**Finding the biaxial strain in the (001) plane that gives SrCa2F6 (I4/mmm) a target in-plane stress**

For SrCa2F6 (I4/mmm), the in-plane stress should come to 1.7 GPa, within 0.3 GPa. Calculations with PET-MAD-S 1.6 in UPET determine the biaxial strain in the (001) plane needed. Calculations are available only at the following settings: -2, -1, +1 and +2 %.

We start at +2 % and obtain 3.2 GPa. So far the result is too high. It is known that more stretching needs more tensile stress. The search therefore continues with −1 % and obtains −1.6 GPa. The linear estimate from the last two runs is about +1.1 %. We take +1 %, the nearest setting available, and obtain 1.6 GPa. With this value inside the tolerance, no further runs are needed.